The task is to find the share of Sn replaced by Ge at which SnO2 (I4_1/amd) has a mean nearest-neighbour distance of 1.902 Å. A result within 0.009 Å counts. We use revTPSS in VASP. Runs are possible at 0, 25, 50, 75 and 100 %, and at no other setting.

We start at 0 %. The result is 2.073 Å. The first run sat at the edge of the available settings. Its result was too high, so every remaining candidate lies on one side. We try 50 % and get 1.943 Å. A linear estimate gives about 66 %. We pick 75 %, the closest available setting. The run gives 1.929 Å. That step helped, but not enough. We take the next one in the same direction, to 100 %. It returns 1.896 Å. That is within the tolerance, so the search ends.